At which strain along [010] under uniaxial stress does the volume per atom of FeCo3Ni3Pt (Pmm2) come to 11.478 Å³, within 0.010 Å³? This is answered by EAM calculations carried out in LAMMPS. Only -2.4, -1.2, 0, +1.2 and +2.4 % are supported as settings for new runs.

At 0 %, a value of 11.342 Å³ is obtained. It is known that stretching a crystal usually gives it more volume. With the current value too low, +1.2 % was therefore chosen next, and 11.407 Å³ was obtained. A straight line through the last two runs reaches the target at about +2.5 %. The nearest available setting is +2.4 %, which gives 11.478 Å³. This result lies within the tolerance of the target value, so no further runs were made.